This search looked for the biaxial strain in the (001) plane at which Ta5NbSb2 (P-4m2) had a mean nearest-neighbour distance of 2.7201 Å, within 0.0020 Å. All runs used PBE in CP2K 2026.2. Runs were limited to -2, -1, 0, +1 and +2 %, and the answer was sought among these settings only.

At 0 %, the first calculation gave 2.7255 Å. So far the value had been too high. It is established that stretching a crystal usually moves its atoms apart, so −2 % was chosen for the next run, and it gave 2.6940 Å.

The target lay between the results at −2 % and 0 %, so the next run was made at −1 %, between the two. It gave 2.7130 Å. No setting met the requirement. The neighbouring settings −1 % and 0 % gave results on either side of 2.7201 Å, and both were outside the tolerance. 0 % came closest, at 2.7255 Å, and linear interpolation placed the target at roughly −0.4 %.